## The electron affinity of sheets that contain tin and the choice of a candidate

The aim is to find, among 9 sheets that contain tin, one with an electron affinity of 5.739 eV within 0.100 eV. Candidates are calculated one at a time with r2SCAN in VASP. Structural relaxation had been carried out earlier with r2SCAN+D3(BJ), not with the method of these calculations.

From earlier calculations, the candidates have the following values of band gap.

```
candidate	form	band gap (eV)
Sn3Se4S2	2 layers	1.153
GeSn2Se6	single layer	0.675
ZrSnS4	single layer	0.644
SnPbI6	2 layers	1.074
HfSn2S6	2 layers	1.357
SnO	2 layers	1.230
SnSeS	single layer	1.290
SnH4N2F2	single layer	4.338
TiSn2S6	2 layers	0.848
```

Within sheets that contain tin, earlier data show that crystals with a larger band gap mostly have a smaller electron affinity. This is used to direct the search.

First, ZrSnS4 is calculated, giving 6.260 eV. The value lies above the target. The next candidate has a larger band gap: Sn3Se4S2, at 1.153 eV, which gives 5.236 eV. A linear estimate places the target at a band gap of about 0.903 eV. Among the remaining candidates, TiSn2S6 is nearest with 0.848 eV, and its result is 5.887 eV. From a straight line through the last two points, a band gap of about 0.917 eV is expected to meet the target. SnPbI6 comes closest at 1.074 eV and gives 5.320 eV. Status: no match. Wanted band gap: between 0.848 eV and 1.074 eV, as inferred from the results so far and the search rule. Untried candidates in that range: none. Closest result: TiSn2S6, 5.887 eV.